Here we ask which of 14 potassium-doped crystals that contain oxygen comes within 0.3 % of a change in volume per atom of 3.4 %. Calculations with PBEsol in the unnamed plane-wave code are run for one candidate after another. Earlier calculations give us a starting point: the distance to the site's neighbours of each candidate, shown in the table below.

| candidate | crystal structure | defect | mean distance to neighbours (Å) |
|---|---|---|---|
| LaAlO3 | R-3c | K-doped, cell of 40 atoms | 2.7523 |
| SrO2 | Cmcm | K-doped, cell of 36 atoms | 2.6437 |
| Ba2CaWO6 | I4/m | K-doped, cell of 30 atoms | 3.0024 |
| SrSc2O4 | Cmcm | K-doped, cell of 42 atoms | 2.5989 |
| SrSiO3 | cubic perovskite | K-doped, cell of 40 atoms | 2.6101 |
| BaSrTi2O6 | Cm | K-doped, cell of 40 atoms | 2.8301 |
| Sr2HfRuO6 | I4/m | K-doped, cell of 30 atoms | 2.8645 |
| BaBiO3 | C2/m | K-doped, cell of 30 atoms | 2.9067 |
| SrCuO2 | Cmcm | K-doped, cell of 32 atoms | 2.7119 |
| LiNbO3 | R-3 | K-doped, cell of 40 atoms | 2.4658 |
| HfSiO4 | I4_1/amd | K-doped, cell of 48 atoms | 2.4582 |
| LiO | P6_3/mmc | K-doped, cell of 32 atoms | 2.2929 |
| BaMoO3 | cubic perovskite | K-doped, cell of 40 atoms | 2.8328 |
| RbCOF3 | P2_1/c | K-doped, cell of 48 atoms | 3.1321 |

When choosing among potassium-doped crystals that contain oxygen, it helps that a larger distance to the site's neighbours has mostly gone with a smaller change in volume per atom in earlier results for such crystals. We let this guide the search.

Our first calculation is for K-doped SrSc2O4, with a result of 0.4 %.

The result is below the target. We therefore move to a smaller distance to the site's neighbours and try K-doped HfSiO4 (2.4582 Å), which gives 3.5 %.

This is the crystal that meets the target, found after two runs.